Calculations with LDA in CP2K are carried out at several values of the pressure until the lattice parameter a of PbTiO3 (cubic perovskite) lies within 0.0030 Å of 3.8696 Å. Runs can be performed only at 0, 2.5, 5 and 10 GPa.

The first calculation, at 0 GPa, yields 3.8836 Å.

The search has so far produced a value that is too high. Because pressure usually shortens the lattice parameters, it proceeds to 5 GPa, where the result is 3.8540 Å.

Linear estimation from the last two runs suggests 2.4 GPa. Taking the nearest available setting, 2.5 GPa, one obtains 3.8684 Å.

That result lies within the tolerance, and the search is complete.